Determination of the pressure at which H10C14SNO (P2_1/c) attains a prescribed minimum direct gap

The task is to find the pressure at which the minimum direct gap of H10C14SNO (P2_1/c) reaches 1.895 eV, within 0.004 eV. This is answered by calculations with HSE06+D3(BJ) in VASP. The geometries used here come from a relaxation carried out beforehand with r2SCAN+D3(BJ). Calculations can be carried out only at the following settings: 0, 0.5, 1, 1.5 and 2 GPa.

The first run, at 1 GPa, gives 1.919 eV. This value is too high. Since a single run does not show in which direction to move, a second run is made at 0 GPa. It gives 1.959 eV. Taking the last two runs and assuming a straight line, the target is expected near 1.60 GPa. The nearest possible setting is 1.5 GPa, and it gives 1.895 eV. The target is thus met within the tolerance, and the search concludes after three runs.